## CaF2 (fluorite): finding the biaxial strain in the (001) plane that gives the wanted minimum direct gap

We look for the biaxial strain in the (001) plane at which the minimum direct gap of CaF2 (fluorite) reaches 7.510 eV, within 0.005 eV, and answer this with PBE+D3(BJ) calculations in CP2K. At present the workflow accepts just the settings -3, -2, -1 and 0 %.

The first run, at -3 %, gives 7.527 eV. At the outermost setting the first run gives a value that is too high. The remaining candidates all lie on one side, and the next run, with -2 %, gives 7.509 eV. The value is close enough to 7.510 eV, so no further runs follow. An interpolation between the runs puts the exact value of 7.510 eV at about -2.06 %.